Which of 14 crystals that contain selenium has an effective hole mass of 2.727 mₑ, within 0.080 mₑ? To answer this, the effective hole mass is computed for each candidate in turn, with rVV10 in VASP 6.6.1.

The minimum direct gap of each candidate, known from earlier calculations, is listed in the following table.

```
candidate    structure  minimum direct gap (eV)
PH2SeC8F3          P-1                    1.409
Mo2Te2SeS           Cm                    0.772
H27SeC17           P-1                    2.425
PbSeO3          P2_1/m                    2.723
GeBiSbSe4          R3m                    0.416
Ge2SeS          Pmn2_1                    1.113
Sc4Te5Se            Cm                    0.406
WMo3Te4Se4        Imm2                    0.931
ScGeSnSbSe5       P3m1                    0.716
Ge4TeSe2S           Pm                    0.721
Al2Se5            C2/m                    1.390
Ge4Sn4TeSe7         Pm                    0.693
Ge2SnPbSe4          Pm                    0.621
WMo3Se12            Pm                    0.329
```

Among crystals that contain selenium, earlier calculations indicate that those with a larger minimum direct gap generally also have a larger effective hole mass, and the selection was made on this basis.

1. The first calculation, for WMo3Se12, yields an effective hole mass of 0.440 mₑ.
2. Since the result is too low, H27SeC17 is chosen next for its larger minimum direct gap of 2.425 eV. Its calculated value is 2.779 mₑ.

Its value lies within the tolerance, and it is thus the crystal sought.